The aim is to find the pressure that brings the lattice parameter c of Y2TeSe2 (I-4m2) to 17.4831 Å with a tolerance of 0.0100 Å. Calculations are carried out at the PBEsol level in VASP 6.6.1. The search is restricted to the discrete settings 0, 2, 4 and 6 GPa.

The search begins at 0 GPa, where the value is 17.5889 Å. The present value is too high. Because pressure usually shortens the lattice parameters, the appropriate next setting is 4 GPa, and this yields 17.3818 Å. A linear estimate based on the last two runs places the target near 2.0 GPa. The closest setting available is 2 GPa, which yields 17.4784 Å. This value meets the target within the tolerance, and no further calculations are required.